The aim is to find the share of Mg replaced by Zn at which Mg3As2P4 (P-43m) reaches a mean nearest-neighbour distance of 2.506 Å, to within 0.003 Å. We use PBE calculations, run in the unnamed code. We can only run the calculation at 0, 33.3, 66.7 and 100 %.

The first run, at 100 %, gives 2.480 Å. A first run at the outermost setting gave a value that was too low. The only way to go from there is toward the other end, so we tried 66.7 % next and got 2.493 Å. A linear estimate based on the last two runs gives about 33 %. The closest available choice is 33.3 %, which yields 2.505 Å. That is inside the tolerance for a target of 2.506 Å, so we stop after three runs.